# Which of the crystals of space group I4/m has the wanted density of states near the Fermi level?

Task: among 8 crystals of space group I4/m, find one with a density of states near the Fermi level of 0.409 states/eV per atom, within 0.010 states/eV per atom. Each candidate is calculated separately with LDA in FLEUR MaX-R8.1. Structures were not relaxed with the method used here but earlier, with PBE. The mean atomic mass of each candidate is already known and is listed below:

| candidate | mean atomic mass (u) |
|---|---|
| Ni4W | 83.7 |
| La2AlFeO6 | 45.7 |
| Al4Ni | 33.3 |
| NbRuPb2O6 | 70.4 |
| Re5As4 | 136.7 |
| Sr2NbRuO6 | 46.5 |
| Sr2PdIrO6 | 57.0 |
| CrAu4 | 168.0 |

Among crystals of space group I4/m, earlier results show that a higher mean atomic mass mostly goes with a higher density of states near the Fermi level. We use this to choose the next candidate.

As a first candidate, Re5As4 gives 0.674 states/eV per atom. Too high. A lower mean atomic mass is needed, so NbRuPb2O6 (70.4 u) is next, giving 0.469 states/eV per atom. From a linear estimate based on the last two results, the target lies near a mean atomic mass of 51.0 u. We take Sr2NbRuO6 (46.5 u) and get 0.461 states/eV per atom. With the value above the target, Al4Ni is chosen for its lower mean atomic mass of 33.3 u. It yields 0.404 states/eV per atom. Since the result lies within the tolerance, the search is over and this crystal is the one sought.